Using r2SCAN in the unnamed code, I looked for the share of Hf replaced by Zr at which the volume per atom of HfSi2 (Cmcm) equals 16.18 Å³ to within 0.03 Å³. The settings available to me were limited to 0, 25, 50, 75 and 100 %.

At 75 %, the result is 16.61 Å³. The value is above the target. With only one point I cannot yet tell the direction, so my second run is at 25 %, giving 16.33 Å³. That step went the right way but not far enough, so I went further, to 0 %. It gives 16.19 Å³. This is within the tolerance, so the search is over.